Which of the crystals of space group R3m that contain selenium has the density of states near the Fermi level we need

Which of these 8 crystals of space group R3m that contain selenium has a density of states near the Fermi level of 0.60 states/eV per atom, to within 0.02 states/eV per atom? We work through them one at a time with rVV10 in the unnamed plane-wave code.

Earlier calculations give the volume per atom for each candidate, as listed below.

```
candidate  volume per atom (Å³)
TaSeS                      21.4
ZrSe2                      25.9
ReSeS                      19.5
TiSe2                      22.7
TaSe2                      22.9
CdSnTeSe                   28.8
HgSnTeSe                   28.9
NbSe2                      22.8
```

For crystals of space group R3m that contain selenium, earlier results show a density of states near the Fermi level that is mostly lower where the volume per atom is larger. We let this guide which candidate to try.

1. The first candidate is ReSeS. Its density of states near the Fermi level comes out as 0.93 states/eV per atom.
2. The result is above the target. We move to a larger volume per atom and pick TaSe2 (22.9 Å³), which gives 0.85 states/eV per atom.
3. To bring the value down we choose a larger volume per atom: ZrSe2 has 25.9 Å³ and gives 0.60 states/eV per atom.

That is close enough to 0.60 states/eV per atom, and this crystal is the one we were after.